**Search among crystals that contain oxygen for a given band gap**

The question is which of 14 crystals that contain oxygen has a band gap of 1.4 eV, within 0.2 eV. The band gap is calculated for one candidate at a time with PBE+D3(BJ) in CP2K. Known in advance, the mean atomic mass of the candidates is shown below.

<table>
<tr><th>candidate</th><th>structure</th><th>mean atomic mass (u)</th></tr>
<tr><td>IO3</td><td>P-1</td><td>44</td></tr>
<tr><td>SiGeO4</td><td>I4_1md</td><td>27</td></tr>
<tr><td>Mg2GeSnO4</td><td>Pm</td><td>38</td></tr>
<tr><td>Ga2CO</td><td>R3m</td><td>42</td></tr>
<tr><td>PbO</td><td>P4/nmm</td><td>112</td></tr>
<tr><td>Mg2P2O7</td><td>C2/m</td><td>20</td></tr>
<tr><td>NaTlO2</td><td>R-3m</td><td>65</td></tr>
<tr><td>LuAl2GaO6</td><td>R3</td><td>39</td></tr>
<tr><td>AlGa3O6</td><td>Cm</td><td>33</td></tr>
<tr><td>Te3O4</td><td>Pmmm</td><td>64</td></tr>
<tr><td>InCu7O4</td><td>P2/m</td><td>52</td></tr>
<tr><td>LiGaO2</td><td>R-3m</td><td>27</td></tr>
<tr><td>AlAuO2</td><td>P4/mmm</td><td>64</td></tr>
<tr><td>Sr2CuI2O2</td><td>I4/mmm</td><td>75</td></tr>
</table>

Among crystals that contain oxygen, a higher mean atomic mass has mostly gone with a smaller band gap in earlier results. The choice of candidates follows this trend.

1. Starting with Mg2P2O7, the calculation gives 5.2 eV.
2. Too high. Next comes Sr2CuI2O2, whose mean atomic mass is higher, at 75 u, and its result is 0.0 eV.
3. Since the result is below the target, the next candidate has a lower mean atomic mass. The choice is Te3O4 (64 u), which gives 0.2 eV.
4. With the result too low, IO3 is chosen for its lower mean atomic mass of 44 u. It yields 1.5 eV.

That value lies close enough to 1.4 eV, and this crystal ends the search after four runs.